# Memo: entropy at 298 K requirement and candidate selection among crystals of space group Pnma

This memo reports a search among 12 crystals of space group Pnma for one with an entropy at 298 K of 26.3 J/(K·mol of atoms), to within 1.0 J/(K·mol of atoms). Candidates are calculated one after another with r2SCAN using VASP. From earlier calculations, the mean nearest-neighbour distance of each candidate is:

| candidate | mean nearest-neighbour distance (Å) |
|---|---|
| ZrNiSi | 2.4704 |
| NbPtSi | 2.4858 |
| TlAgTe | 2.9975 |
| TlAgS | 2.7220 |
| CaF2 | 2.3175 |
| ZrMoSi | 2.6001 |
| BaH2 | 2.6654 |
| CaH2 | 2.2897 |
| MoP | 2.4555 |
| TaPtSi | 2.4716 |
| SrH2 | 2.4742 |
| HfWSi | 2.5793 |

As earlier results for crystals of space group Pnma show, a larger mean nearest-neighbour distance usually means a higher entropy at 298 K. Candidates are chosen with this in mind.

1. TlAgTe was calculated first and gives 58.8 J/(K·mol of atoms).
2. Next, HfWSi, picked for its smaller mean nearest-neighbour distance of 2.5793 Å because the last value was too high. It returns 29.0 J/(K·mol of atoms).
3. Drawing a straight line through the last two points places the target near a mean nearest-neighbour distance of 2.5414 Å. NbPtSi (2.4858 Å) is nearest among those left and gives 30.2 J/(K·mol of atoms).
4. Contrary to the trend, NbPtSi moves the result away from the target. The search proceeds with mean nearest-neighbour distance as a rough guide only. With the result too high, the search moves to ZrNiSi, whose mean nearest-neighbour distance is 2.4704 Å, a smaller value. It yields 25.7 J/(K·mol of atoms).

Since this crystal fits, the search stops after four runs.